# Tuning the density of Co2Ir (CdI2 type) by biaxial strain in the (0001) plane

The question is at which biaxial strain in the (0001) plane the density of Co2Ir (CdI2 type) reaches 14.17 g/cm³, within 0.03 g/cm³. We answer it with PBEsol calculations in VASP. Only the settings -1, 0, +1 and +2 % can be used here, so any value in between has to be judged from these runs.

Starting at +2 %, we obtain 13.97 g/cm³. The current value is too low, and stretching a crystal usually lowers its density. This points to 0 % as the next setting. The run gives 14.38 g/cm³. A straight line through the last two runs reaches the target at about +1.0 %. The nearest available setting is +1 %, which gives 14.17 g/cm³. That meets the target within the tolerance, which ends the search after three runs.